The question here is at which share of In replaced by Pb the density of states near the Fermi level of In2Ru (P4/mmm) reaches 0.76 states/eV per atom, within 0.02 states/eV per atom. We answer it with r2SCAN+SOC calculations in the unnamed code. The settings available for a run are 0, 25, 50, 75 and 100 %, and nothing in between.

We start at 100 % and get 0.93 states/eV per atom.
With the first run at the end of the range already too high, every remaining candidate lies on one side. The workflow picks 50 % and obtains 0.67 states/eV per atom.
A linear estimate from the last two runs suggests 67 %. The nearest setting on offer is 75 %, and it gives 0.77 states/eV per atom.
This is within the tolerance of the target, so the search stops here.